Pressure needed for a given mean nearest-neighbour distance of HfTa3Si4 (Pmmm)

This search looks for the pressure at which HfTa3Si4 (Pmmm) has a mean nearest-neighbour distance of 2.566 Å, within 0.003 Å. Each run uses PET-OMAD-S in UPET. Runs are available only at 0, 5, 10 and 20 GPa.

At 0 GPa, the first run gives 2.592 Å. So far the result is too high. Because pressure usually brings the atoms closer together, the search moved to 10 GPa. That run gave 2.560 Å.

The target falls between the values at 0 GPa and 10 GPa. A run at 5 GPa gives 2.575 Å. The search ends without a match. The target of 2.566 Å falls between the results for 5 GPa and 10 GPa. These are adjacent settings. Neither is within the tolerance. 10 GPa comes closest, at 2.560 Å. Interpolating linearly gives about 8.0 GPa.